This brief searches 11 crystals of three elements for one whose shear modulus is 40 GPa, to within 5 GPa. Each candidate is calculated in turn with PET-OMat-S, using UPET.

Earlier calculations give the volume per atom for every candidate, as shown in the table.

```
candidate	structure	volume per atom (Å³)
MgCuO2	Pmn2_1	12.0
SrClF	P4/nmm	20.4
Hf2VC3	I4/mmm	11.5
InCuSe2	I-42d	25.4
LiAl2Ir	Heusler	13.7
SrNbO3	cubic perovskite	13.7
W2Si3Ge	P2/m	14.1
CaY2Ge2	P4/mbm	24.9
CuAgRh	P3m1	14.6
K6AsP	P-6m2	37.4
La2MoO6	P-31m	14.9
```

Within crystals of three elements, those with a larger volume per atom have mostly shown a lower shear modulus in earlier results, and this guides the search.

Calculating Hf2VC3 first gives a shear modulus of 171 GPa.

The result lies above the target. The next candidate therefore has a larger volume per atom: InCuSe2, at 25.4 Å³, which gives 20 GPa.

A linear estimate from the last two results places the target near a volume per atom of 23.6 Å³. The closest remaining candidate is CaY2Ge2 (24.9 Å³), which yields 37 GPa.

That matches the target of 40 GPa, so this is the crystal that was sought.